Which of 11 crystals that contain arsenic has a minimum direct gap of 5.5 eV, within 0.1 eV? We calculate minimum direct gap for one candidate at a time, at the r2SCAN level with VASP 6.6.1. Prior to these calculations, the geometries were relaxed using PBEsol.

Below, the candidates are listed with their known mean atomic mass.

```json
[
  {"candidate": "Al12BiSb2As3P6 (P1)", "mean atomic mass (u)": 49.45},
  {"candidate": "BaCdAsF (P4/nmm)", "mean atomic mass (u)": 85.92},
  {"candidate": "Li2AuAsO4 (P-42m)", "mean atomic mass (u)": 43.72},
  {"candidate": "AlAsO4 (P-42_1m)", "mean atomic mass (u)": 27.65},
  {"candidate": "Al3In3As2P4 (Cm)", "mean atomic mass (u)": 58.26},
  {"candidate": "Al8SbAs7 (Pm)", "mean atomic mass (u)": 53.88},
  {"candidate": "Al2GaIn2As5 (R3m)", "mean atomic mass (u)": 72.79},
  {"candidate": "GaInAs2 (Pm)", "mean atomic mass (u)": 83.60},
  {"candidate": "BAsO4 (I-4)", "mean atomic mass (u)": 24.95},
  {"candidate": "NbAsO5 (P4/nmm)", "mean atomic mass (u)": 35.40},
  {"candidate": "Ga5As3P2 (R3m)", "mean atomic mass (u)": 63.53}
]
```

Among crystals that contain arsenic, a higher mean atomic mass has mostly gone with a smaller minimum direct gap in earlier results. The choice of candidates follows this trend.

1. For GaInAs2, the first candidate, the calculated minimum direct gap is 0.3 eV.
2. Next is BAsO4, whose mean atomic mass of 24.95 u is lower. Its result is 5.6 eV.

Since this agrees with the target of 5.5 eV, the search ends with this crystal.